Runs with PET-OMat-S in UPET 0.3.1 are used to find the strain along [001] under uniaxial stress at which Ga2InN3 (I-4m2) reaches a uniaxial stress of -1.3 GPa. A deviation of up to 0.3 GPa is accepted. Calculations are available only at -2, -1, +1 and +2 %.

The search starts at +2 %. The result is 2.9 GPa. A result that is too high calls for a change of setting. The change is chosen because more stretching needs more tensile stress. -1 % is taken next. It yields -1.3 GPa. The result matches the target of -1.3 GPa within the tolerance. No further run is needed.